We search 13 crystals of space group P-4m2 that contain nitrogen for a lattice parameter a of 3.9728 Å, within 0.0400 Å, calculating one candidate at a time with LAK in VASP 6.6.1.

The following list gives the known mean atomic mass for all candidates.

```
candidate  mean atomic mass (u)
InBN2                     38.41
In2PN                     68.66
B2PN                      16.65
GaInN2                    53.14
InAsN2                    54.44
ScInN2                    46.95
GaAs3N4                   43.81
Al2PN                     24.74
YGaN2                     46.66
In2AsN                    79.64
GaIn3N4                   58.78
Ga2PN                     46.11
GaAlN2                    31.18
```

For crystals of space group P-4m2 that contain nitrogen, earlier results indicate that the mean atomic mass and the lattice parameter a mostly rise together, with a higher mean atomic mass going with a larger lattice parameter a. We let this guide the search.

GaIn3N4 is calculated first, and its lattice parameter a is 3.4799 Å. The result is too low, so we pick In2AsN, which has a higher mean atomic mass of 79.64 u. Its calculation gives 3.9718 Å. The search is thus finished after two runs, since this crystal is the one we set out to find.